We searched 8 films with (10-10) faces for a crystal whose electron affinity equals 3.1 eV to within 0.1 eV, calculating one candidate at a time with PBE+D3(BJ) in SIESTA. Before the properties were calculated, each structure had been relaxed at the PBEsol level. The table below gives the band gap for each candidate, as obtained in previous calculations.

```
candidate          crystal structure    film  band gap (eV)
AlInCu2O4(10-10)               P-3m1   8.0 Å          0.522
GaSb(10-10)                 wurtzite   7.5 Å          0.613
ZnTe(10-10)                 wurtzite  11.1 Å          2.011
CdO(10-10)                  wurtzite  15.7 Å          0.258
In6SbAs2P3(10-10)               P31m  19.2 Å          0.671
GaInO3(10-10)               P6_3/mmc   5.8 Å          1.373
AlP(10-10)                  wurtzite   6.7 Å          1.827
CdSe(10-10)                 wurtzite  14.9 Å          1.268
```

Earlier results for films with (10-10) faces showed that those with a larger band gap mostly had a smaller electron affinity. This guided the choice of candidates.

The first candidate was AlP(10-10), for which the electron affinity came out as 3.8 eV. Since the value exceeded the target, the next candidate had a larger band gap. This was ZnTe(10-10) (2.011 eV), which gave 3.1 eV. With this result, the crystal that was looked for had been found.